Finding a crystal with a given Debye temperature among crystals that contain cadmium

Task: among 12 crystals that contain cadmium, find one with a Debye temperature of 244.1 K, within 4.0 K. Each candidate is calculated in turn with Stillinger-Weber in LAMMPS 22 Jul 2025. The table below gives the known mean atomic mass of each candidate.

| candidate | structure | mean atomic mass (u) |
|---|---|---|
| Cd2HgSe2S | Imm2 | 102.57 |
| ZnCd2HgSe4 | P-4m2 | 100.83 |
| Zn2CdHg2Te5 | Cm | 128.23 |
| Cd4Te2SeS | R3m | 101.98 |
| CdHgTeS | Pmm2 | 118.16 |
| Zn5Cd2HgS8 | Pm | 63.05 |
| Cd5Te2Se2S | Imm2 | 100.73 |
| ZnCd6HgSe8 | P1 | 98.26 |
| Cd4HgS5 | I-4m2 | 81.05 |
| Cd5HgTe4Se2 | P3m1 | 119.25 |
| ZnCd3Te3S | Amm2 | 102.18 |
| ZnCd2Te2Se | Imm2 | 104.06 |

The rule for crystals that contain cadmium is simple. A higher mean atomic mass mostly comes with a lower Debye temperature. So mean atomic mass guides the search.

We begin with ZnCd2HgSe4 and get 229.3 K. The result is below the target. We pick a crystal with a lower mean atomic mass. This is ZnCd6HgSe8, at 98.26 u. It gives 244.6 K. The result meets 244.1 K. This is the crystal we sought, found after two runs.